### Finding the strain along [001] under uniaxial stress at which Al4CuAu (I422) reaches a target mean nearest-neighbour distance

This search varies the strain along [001] under uniaxial stress for Al4CuAu (I422) until its mean nearest-neighbour distance comes within 0.0010 Å of 2.6334 Å. Each run uses MACE-MPA-0 in MACE 0.3.16. Runs are possible only at -1, 0, +1 and +2 %.

We start at +1 % and get 2.6429 Å. The current result is too high. It is known that stretching a crystal usually moves its atoms apart. This points to −1 %, which gives 2.6251 Å. By a straight line through the two latest runs, the target falls at about −0.1 %. The closest setting, 0 %, yields 2.6338 Å. The value falls within the tolerance. No further run is needed.